Goal: a band gap of 1.039 eV (within 0.040 eV) for InBiTeS2 (Imm2), to be reached by adjusting the pressure. All runs used PBE+D3(BJ) in VASP. The crystal structures had been relaxed with PBE before these calculations. The runs were limited to 0, 1, 2 and 4 GPa. No other settings were possible.

Started at 0 GPa. Result: 1.247 eV. The first run had used a setting at one end of the range, and its result was too high. Only settings on one side were left, so 2 GPa came next. It gave 0.759 eV. A linear estimate placed the target at about 0.9 GPa. The run was made at 1 GPa instead, as the nearest possible setting, and gave 1.062 eV. That met the target within the tolerance. The search was closed after three runs.